Our goal here is a mean nearest-neighbour distance of 1.966 Å for BaCu2O2 (I4_1/amd), within 0.003 Å. We vary the biaxial strain in the (110) plane and calculate each setting with PBEsol in Quantum ESPRESSO. Here the calculations cover -3, -1.5, 0, +1.5 and +3 % and no other settings.

We start at −3 % and get 1.954 Å. Right now we are too low. Here the physics helps: stretching a crystal usually moves its atoms apart. That points us to −1.5 %, which gives 1.967 Å. We now hit 1.966 Å within the tolerance, which finishes the search after two runs. An interpolation between the runs gives about −1.62 % for exactly 1.966 Å.